Search over share of Pt replaced by Ni for a set distance to the site's neighbours of TiPt8 (I4/mmm)

The question is which share of Pt replaced by Ni brings the distance to the site's neighbours of TiPt8 (I4/mmm) to 2.7377 Å, within 0.0010 Å. Calculations with PBEsol in VASP 6.6.1 answer it. Runs are possible only at 0, 4.17, 6.25 and 12.5 %.

Run one is at 6.25 %. It gives 2.7342 Å. The value is too low, and one run gives no direction. So the next run is at 4.17 %. It gives 2.7379 Å. This matches the target within the tolerance. The search ends here.